We look among 11 crystals of space group C2/m that contain iodine for a formation energy of −0.646 eV/atom, within 0.050 eV/atom. The formation energy is computed for a single candidate at a time, using PBE in VASP.

Earlier calculations supply one number per candidate: its mean nearest-neighbour distance. The table gives these numbers.

| candidate | mean nearest-neighbour distance (Å) |
|---|---|
| Ag2IBr | 2.90 |
| Cs2PdI2F4 | 2.40 |
| Ca4TeCI2 | 2.80 |
| LiAgBi2I8 | 3.06 |
| Ca4CSI2 | 2.77 |
| GePbI4 | 3.16 |
| Li12IBr2Cl9 | 2.58 |
| CsRbLi4I6 | 3.00 |
| Ca4AsPI2 | 3.00 |
| Bi4PIO4 | 2.43 |
| Li12I2BrCl9 | 2.62 |

For crystals of space group C2/m that contain iodine, earlier results point one way. When the mean nearest-neighbour distance is larger, the formation energy is mostly higher too. That helps decide which candidate to try. Li12I2BrCl9 comes first. It gives −1.702 eV/atom. To bring the value up, we need a larger mean nearest-neighbour distance. GePbI4 has 3.16 Å and gives −0.422 eV/atom. Fitting a straight line to the last two results gives a mean nearest-neighbour distance of about 3.07 Å. So LiAgBi2I8 is next, at 3.06 Å. Its result is −0.669 eV/atom. That matches the target of −0.646 eV/atom. The search ends here, after three runs.